**Reaching a wanted volume per atom in GaBP2 (P3m1): a scan of the biaxial strain in the (0001) plane**

Calculations with PET-OMat-S in UPET 0.3.1 are used to find the biaxial strain in the (0001) plane at which GaBP2 (P3m1) has a volume per atom of 16.233 Å³, to within 0.040 Å³. At settings other than -1.6, -0.8, 0, +0.8 and +1.6 %, no runs could be done.

A first run at 0 % results in 16.020 Å³.

Up to this point the value was too low. It is known that stretching a crystal usually gives it more volume, so the search moved to +0.8 % and obtained 16.237 Å³. This is within the tolerance, so the search ended after two runs.